The search looks among 10 crystals of the Cu3Au type for one with a Drude plasma energy of 6.08 eV, within 0.10 eV. Candidates are calculated one by one with PBEsol in Quantum ESPRESSO. Earlier calculations give the Fermi velocity for every candidate, as listed below.

| candidate | mean Fermi velocity (×10⁵ m/s) |
|---|---|
| LiPd3 | 3.3 |
| Au3Pd | 9.1 |
| ScPt3 | 4.0 |
| YPt3 | 4.2 |
| ScAl3 | 7.5 |
| Al3Ni | 7.2 |
| LiAl3 | 11.6 |
| AgMo3 | 6.4 |
| AlNi3 | 2.4 |
| HfAl3 | 8.2 |

Earlier results for crystals of the Cu3Au type show that those with a higher Fermi velocity mostly have a higher Drude plasma energy. This trend guided the choice of candidates. The first candidate is Al3Ni, with a Drude plasma energy of 7.43 eV. With the value too high, the next candidate is YPt3, with a lower Fermi velocity (4.2 ×10⁵ m/s). It yields 5.00 eV. The last two results, joined by a straight line, point to a Fermi velocity of about 5.5 ×10⁵ m/s. AgMo3, at 6.4 ×10⁵ m/s, is the closest left and gives 6.80 eV. Over three runs, no crystal with the wanted Fermi velocity was found. The rule guiding the search, together with the results, puts this value between 4.2 ×10⁵ m/s and 6.4 ×10⁵ m/s. None of the untried candidates lies in that interval. AgMo3 came closest, at 6.80 eV.